Screening of crystals that contain calcium for a given exciton binding energy

The aim was to find which of 9 crystals that contain calcium has an exciton binding energy of 1.38 eV, within 0.08 eV. Candidates were calculated one after another using G0W0+BSE in VASP 6.6.1. The geometries come from an earlier relaxation with r2SCAN.

The refractive index at 589 nm with excitons of each candidate is known from earlier calculations and is listed below.

| candidate | structure | refractive index at 589 nm, with excitons |
|---|---|---|
| Ca2SeS | P-4m2 | 2.119 |
| CaMgC2O6 | R-3 | 1.676 |
| BaCaHf2O6 | P4/mmm | 2.037 |
| CaTiO3 | R3c | 2.249 |
| Ca2TaAlO6 | Fm-3m | 2.022 |
| CaZnC2O6 | R-3 | 1.756 |
| Ca2MgO3 | P-3m1 | 1.870 |
| Ca3HfTiO7 | I4mm | 2.075 |
| BaCaTi2O6 | P4/mmm | 2.497 |

For crystals that contain calcium, earlier results indicate that the exciton binding energy is mostly smaller where the refractive index at 589 nm with excitons is higher. The choice of candidates follows this trend. The first calculation, for Ca2SeS, gave 0.47 eV. With the result below the target, we turned to Ca2MgO3, whose refractive index at 589 nm with excitons of 1.870 is lower. It yielded 0.87 eV. Since the value was below the target, we chose a crystal with a lower refractive index at 589 nm with excitons. The choice was CaZnC2O6, at 1.756, which gave 2.46 eV. The search ended without a match. Given the results so far and the rule that guided the search, the wanted crystal should have a refractive index at 589 nm with excitons between 1.756 and 1.870. None of the untried candidates falls within this interval. The closest result was that of Ca2MgO3, at 0.87 eV.